PBE calculations in CP2K 2026.2, one candidate at a time, are used to find which of 12 crystals that contain niobium reaches a formation energy of −0.82 eV/atom within 0.08 eV/atom. Previously calculated mean nearest-neighbour distances of the candidates are given below.

| candidate | structure | mean nearest-neighbour distance (Å) |
|---|---|---|
| Nb2S5 | Cmmm | 2.39 |
| TaNbGa6 | C2/m | 2.71 |
| NbGe2 | Fddd | 2.67 |
| LiNbS3 | R-3c | 2.44 |
| K2NbSbO6 | P4/mmm | 2.19 |
| TaNbC2 | C2/m | 2.22 |
| NbW2CN2 | P3m1 | 2.18 |
| Nb3AsP2 | Imm2 | 2.56 |
| Nb4ZnPbC2 | P-6m2 | 2.40 |
| ZrNbSiN | R3m | 2.34 |
| Sr2NbPbO6 | P4/mmm | 2.24 |
| Ba2ScNbO6 | Pmm2 | 2.17 |

Earlier results for crystals that contain niobium show that a larger mean nearest-neighbour distance mostly goes with a higher formation energy, which guides the choice. The calculation begins with Nb2S5 and yields −0.65 eV/atom. The value is too high. Sr2NbPbO6, with a smaller mean nearest-neighbour distance (2.24 Å), gives −2.23 eV/atom. Since the value lies below the target, we turn to ZrNbSiN, whose mean nearest-neighbour distance is larger at 2.34 Å. It gives −0.86 eV/atom. The search stops here: this is the crystal sought.